Using r2SCAN in the unnamed code, we look for the pressure that brings the band gap of Ba2TiPbO6 (P4/mmm) to 0.777 eV, allowing a tolerance of 0.030 eV. No settings other than 0, 5, 10 and 15 GPa were considered in the runs.

A first calculation at 0 GPa gives a value of 0.418 eV.

Starting from an end setting, the search obtained a value below the target, so only settings on the opposite side remain under consideration. Of these, 10 GPa is taken next and gives 0.782 eV.

That result is close enough to the target, so no further runs are needed. In total the search took two runs.